Among 13 films that contain tantalum, we look for one whose density of states near the Fermi level comes to 1.69 states/eV per atom within 0.03 states/eV per atom, calculating the density of states near the Fermi level with PBEsol in VASP for one candidate after another. Previous calculations have already established the mean nearest-neighbour distance of the candidates, and these values are listed here.

```
candidate,crystal structure,film,mean nearest-neighbour distance (Å)
TaAlOs2(110),Heusler,8.7 Å,2.6034
TaSiC2(11-20),P6_3mc,8.0 Å,1.9044
TaSnS2(11-20),P6_3/mmc,4.9 Å,2.4883
MgTaN2(110),P4/mmm,8.7 Å,2.1100
ZrTaC2(11-20),R-3m,8.0 Å,2.1652
TaMoC2(100),Imm2,5.9 Å,2.0843
TaNbAsP(100),Imm2,5.0 Å,2.4743
Ta3Mo2(010),Fmmm,9.2 Å,2.7199
Ta4InTe4Se4(001),F-43m,16.5 Å,2.6022
Ta2In3(110),–,"13 Å, Ta at the surface",2.9035
TaC(110),zinc blende,17.0 Å,2.0522
Ti2TaWN2(110),P4mm,8.6 Å,2.0554
TaWMo2Si8(010),Cmm2,7.9 Å,2.5194
```

Among films that contain tantalum, a larger mean nearest-neighbour distance has mostly gone together with a higher density of states near the Fermi level in earlier results. The search makes use of this tendency.

For the first candidate, TaAlOs2(110), the density of states near the Fermi level is found to be 0.60 states/eV per atom. To raise the result, a crystal with a larger mean nearest-neighbour distance is chosen, namely Ta2In3(110) at 2.9035 Å, and it yields 1.70 states/eV per atom. This meets the target 1.69 states/eV per atom within the tolerance, and the search among the crystals concludes after two runs.